Biaxial strain in the (001) plane as a route to a target strain normal to the plane in Ta2WMo2 (I4mm)

This search looks for the biaxial strain in the (001) plane at which the strain normal to the plane of Ta2WMo2 (I4mm) equals 1.27 %, to within 0.10 %. All runs are done with PET-OMat-S in UPET. A run can be set up at -1.5, -0.75, +0.75 and +1.5 %, but not at any other setting.

The search starts at +1.5 %. The result is -1.24 %. So far the result is too low. It is known that a crystal that is stretched in a plane usually gets thinner across it. This points to +0.75 % as the next setting, which gives -0.64 %. By a linear estimate from the last two runs, the target lies at about -1.64 %. The next run uses the nearest setting, -1.5 %, and gives 1.32 %. This is within the tolerance, and the search ends after three runs.